From 9 crystals of the CsCl type that contain chlorine, a crystal is to be identified whose band gap is 5.69 eV, within 0.20 eV. The band gap is obtained one candidate at a time from r2SCAN calculations in the unnamed code. The volume per atom of each candidate is known from earlier calculations and is listed below.

| candidate | volume per atom (Å³) |
|---|---|
| NiCl | 14.31 |
| AgCl | 19.56 |
| LiCl | 17.51 |
| CsCl | 35.48 |
| AuCl | 19.62 |
| TlCl | 28.27 |
| RbCl | 30.41 |
| NaCl | 20.70 |
| KCl | 26.80 |

Since earlier results for crystals of the CsCl type that contain chlorine show that a larger volume per atom mostly accompanies a larger band gap, this relation serves as a guide in choosing among the candidates. For NiCl, the first candidate, the calculation gives 0.00 eV. As the value falls short of the target, the next candidate should have a larger volume per atom. This is RbCl, at 30.41 Å³, which gives 5.76 eV. As this agrees with the target value of 5.69 eV within the tolerance, this crystal is the one sought.